**Finding the share of Ge replaced by Al at which TiSiGe (Fdd2) reaches a target lattice parameter b**

To find the share of Ge replaced by Al that brings the lattice parameter b of TiSiGe (Fdd2) to 8.747 Å (tolerance 0.009 Å), we ran a series of PET-OMat-S calculations in UPET. Within this study, runs can be made at 0, 25, 50, 75 and 100 % and at no other setting.

The first run, at 100 %, gives 8.879 Å.
75 % was tried next, because the first run, made at the end of the range of settings, gave a value that was too high and left candidates on one side only. It gave 8.828 Å.
Linear estimation from the last two results places the target near 35 %, so we ran 25 %, which yields 8.746 Å.
The result agrees with the target of 8.747 Å within the tolerance, so the search stopped here.